Finding a crystal with a set formation energy among crystals that contain titanium

Among 11 crystals that contain titanium, the aim was a formation energy of -3.165 eV/atom to within 0.100 eV/atom. Each candidate was calculated in turn with SevenNet-0 in SevenNet.

The mean nearest-neighbour distance of each candidate was known from earlier calculations:

```
candidate   structure  mean nearest-neighbour distance (Å)
TiMo        CsCl type                                2.739
TiSe             Pnma                                2.549
TiGeO4           P312                                1.764
TiNbC            P3m1                                2.139
Ti2SiO6            C2                                1.718
BaTiO2            R3m                                2.084
Gd2TiN3          Immm                                2.271
Mg3Ti2O7       Cmc2_1                                1.946
HfTi2O6            C2                                1.837
TiV2W         Heusler                                2.681
NaLaHfTiO6      F-43m                                2.138
```

We relied on a trend seen earlier for crystals that contain titanium, where those with a larger mean nearest-neighbour distance mostly also had a higher formation energy.

We started with BaTiO2, which gave -2.288 eV/atom. The result was above the target, so HfTi2O6 came next, at a smaller mean nearest-neighbour distance of 1.837 Å. It gave -3.130 eV/atom. This crystal was the one sought, which ended the search.